Tuning the strain normal to the plane of Y2Re4SiGeC2 (Amm2) by biaxial strain in the (001) plane

At which biaxial strain in the (001) plane does the strain normal to the plane of Y2Re4SiGeC2 (Amm2) come to 2.7 %, within 0.2 %? Calculations with CHGNet 0.3.0 in the chgnet package answer this. Runs are available only at the following settings: -1.6, -0.8, +0.8 and +1.6 %.

A first run at +0.8 % yields -1.0 %. So far the result is too low. It is known that a crystal that is stretched in a plane usually gets thinner across it, which points the search toward -0.8 %. That run gives 1.4 %. Drawing a straight line through the last two results puts the target near -1.67 %. The closest setting on offer is -1.6 %, and it gives 2.6 %. This is close enough to 2.7 %, so no further runs are needed.